## Biaxial strain in its plane needed to reach a target mean nearest-neighbour distance for ZnCl2 (single layer)

Sought here is the biaxial strain in its plane that gives ZnCl2 (single layer) a mean nearest-neighbour distance of 2.4619 Å within 0.0010 Å. The values come from PET-OMAD-S in UPET. At settings other than -0.75, 0, +0.75 and +1.5 %, no runs can be done.

Starting at 0 % yields 2.4474 Å. The value so far is too low. Since stretching a crystal usually moves its atoms apart, the next run moves to +0.75 %, which gives 2.4542 Å.

Drawing a straight line through the last two points puts the target near +1.60 %, so +1.5 % comes next and gives 2.4612 Å. This falls within the tolerance, so the search for 2.4619 Å ends with three runs.